# The strain along [100] under uniaxial stress required for a given transverse strain of AlInAs2 (P-4m2)

For AlInAs2 (P-4m2), the strain along [100] under uniaxial stress is sought at which the transverse strain equals 0.455 %, within 0.050 %. Calculations with PET-OMAD-S, carried out in UPET 0.3.1, provide the answer. Calculations can be performed only at the following settings: -1.6, -0.8, +0.8 and +1.6 %.

A first calculation at -0.8 % yields 0.220 %.

The next run uses -1.6 % and gives 0.446 %. This setting was chosen because the value so far was too low, and a crystal that is stretched in one direction usually shrinks across it.

The deviation from the target is within the tolerance, and the search ends here.